**Strain along [100] under uniaxial stress required for a target mean nearest-neighbour distance in Ge6SnTe6Se (Cm)**

Calculations with PBE in VASP are used to find the strain along [100] under uniaxial stress at which Ge6SnTe6Se (Cm) has a mean nearest-neighbour distance of 2.805 Å, within 0.001 Å. No settings other than 0, +1.5, +3 and +4.5 % can be used for runs.

The search is started at +1.5 %, where 2.815 Å is obtained. The value lies above the target. To establish the direction, a further run is made at 0 %, which gives 2.821 Å. A straight-line estimate through the last two points gives about +4.0 %. The nearest available setting is +4.5 %, and it yields 2.804 Å. The result is close enough to 2.805 Å, so the search is ended. In total, three runs were made.